**The volume per atom of crystals that contain chlorine: a targeted search**

We look for a crystal among 11 crystals that contain chlorine whose volume per atom is 29.54 Å³, to within 0.70 Å³. Each candidate is calculated separately with PET-MAD-S 1.6+D3(BJ), using UPET 0.3.1. Each candidate is listed below with its mean atomic mass, which is known in advance.

```
candidate           mean atomic mass (u)
Ag5Cl4F (I4/mmm)                    70.0
CdPtCl6 (R-3m)                      65.0
HgH4C3NCl2 (P-1)                    29.6
Li5NCl2 (R-3m)                      15.0
ScCuBr2Cl2 (Cm)                     56.5
TiCl4 (P2/c)                        37.9
K2CdCl2F2 (P4/mmm)                  42.8
GaCuBr2Cl2 (Cm)                     60.7
La2BrCl5 (Pm)                       66.9
Be2InN2Cl (P-6m2)                   32.7
KLaBr3Cl (R3m)                      75.5
```

The choice is guided by earlier results for crystals that contain chlorine. In those, crystals with a higher mean atomic mass mostly show a larger volume per atom.

For KLaBr3Cl, the first candidate, the volume per atom is 33.36 Å³. The result is above the target. We therefore choose a candidate with a lower mean atomic mass, namely CdPtCl6 (65.0 u), and obtain 29.90 Å³. That meets the target of 29.54 Å³, so the search stops with this crystal.